## On the biaxial strain in the (11-20) plane required for a given minimum direct gap of AlGaInN3 (P3m1)

This section seeks the biaxial strain in the (11-20) plane that brings the minimum direct gap of AlGaInN3 (P3m1) to 2.47 eV within 0.03 eV, using a series of HSE06@PBE calculations in GPAW 26.7.0. These calculations start from structures that had already been relaxed with PBE. The set of settings at which calculations were possible is limited to -1.5, -0.75, 0, +0.75 and +1.5 %.

At 0 %, the initial run yields 2.82 eV.

Being too high, the first value calls for a second run, since the appropriate direction cannot be inferred from one result. At -1.5 %, the value is 3.06 eV.

A straight line through the preceding two runs meets the target at approximately +2.19 %. Since +1.5 % is the nearest setting available, the calculation is made there, giving 2.47 eV.

This lies within the tolerance around the target of 2.47 eV, and the search ends after three runs.

The following table gathers the runs described in this section, listed in the order in which they were performed.

\begin{tabular}{lr}
\hline
strain (\%) & minimum direct gap (eV) \\
\hline
0 & 2.82 \\
-1.5 & 3.06 \\
1.5 & 2.47 \\
\hline
\end{tabular}